At which biaxial strain in the (0001) plane does the strain normal to the plane of In3P2N (P3m1) reach 1.1 %, within 0.1 %? Calculations with PBEsol in VASP 6.6.1 answer this. Runs can only be done at -1.6, -0.8, +0.8 and +1.6 %. Nothing in between is available.

Starting at +1.6 %, the calculation returns −1.1 %.

So far the result is too low. It is known that a crystal that is stretched in a plane usually gets thinner across it. This points to −0.8 % as the next setting, and it gives 0.5 %.

Joining the last two results by a straight line gives about −1.70 % for the target. At −1.6 %, the nearest setting, the result is 1.1 %.

That is close enough to the target of 1.1 %, so the search stops here after three runs.